For B2PN (P3m1), the strain along [1-100] under uniaxial stress is sought at which the volume per atom comes to 9.00 Å³ (within 0.01 Å³). Calculations with GFN1-xTB in tblite 0.8.0 were used for this. Only a fixed set of settings can be used for the runs, namely -1, -0.5, 0, +0.5 and +1 %.

At +1 %, a value of 9.03 Å³ is obtained.

The value so far is too high. Since stretching a crystal usually gives it more volume, the next run uses +0.5 %, which gives 9.00 Å³. The target of 9.00 Å³ is thus met within tolerance, and the search stops here.